The aim is to find the pressure at which Y (hcp) has a mean nearest-neighbour distance of 3.48 Å (within 0.01 Å), using PBEsol calculations carried out with GPAW 26.7.0. Only the settings 0, 1.5, 3, 4.5 and 6 GPa were accessible in the calculations.

Starting at 6 GPa, the calculation yields 3.35 Å. Because pressure usually brings the atoms closer together, a result that is too low points to 4.5 GPa as the next setting. That run gives 3.38 Å.

The linear estimate based on the last two runs is about -0.5 GPa. Running at the nearest available setting, 0 GPa, yields 3.48 Å. The result meets the target of 3.48 Å within the tolerance, which ends the search.